**Search for a target minimum direct gap among crystals that contain phosphorus**

Which of 10 crystals that contain phosphorus has a minimum direct gap of 1.26 eV, within 0.05 eV? Candidates are calculated one at a time with LDA+SOC in GPAW. The crystal structures had been relaxed with PBE before these calculations. The table lists the mean atomic mass of the candidates, which is already available.

```
candidate     structure  mean atomic mass (u)
Al4Sb3P           P-43m                  63.0
B4Sb3P            P-43m                  54.9
Al4AsP3           P-4m2                  34.5
Al3GaAs2P2           Pm                  45.3
Ga3As2P            P3m1                  65.0
AlGa3P4              Cm                  45.0
InP         zinc blende                  72.9
Al2GaP3          Cmc2_1                  36.1
Al2GaP3              Cm                  36.1
AlGa2AsP2          Imm2                  50.5
```

For crystals that contain phosphorus, earlier results indicate that the minimum direct gap is mostly smaller when the mean atomic mass is higher. This rule guided the next choice. The search begins with InP, which gives 0.18 eV. Too low a value calls for a lower mean atomic mass. The next candidate, Al3GaAs2P2 with 45.3 u, gives 1.34 eV. The value is above the target, and AlGa2AsP2, with a higher mean atomic mass of 50.5 u, is tried next. It gives 1.30 eV. With this result the search is complete: this crystal is the one required.